The goal is the strain along [1-100] under uniaxial stress at which SnS2 (R-3m) has a density of 4.42 g/cm³, to within 0.01 g/cm³. Runs use r2SCAN+D3(BJ) in VASP 6.6.1. Runs are only possible at the settings -2.4, -1.2, 0, +1.2 and +2.4 %.

At 0 %, the calculation gives 4.37 g/cm³. So far the result is too low. It is known that stretching a crystal usually lowers its density, so -1.2 % is the next setting to try. It gives 4.39 g/cm³. A straight line through the two latest runs hits the target near -3.0 %, so the next run is at -2.4 %. It gives 4.42 g/cm³. This meets the target of 4.42 g/cm³ within tolerance, and the search ends after three runs in total.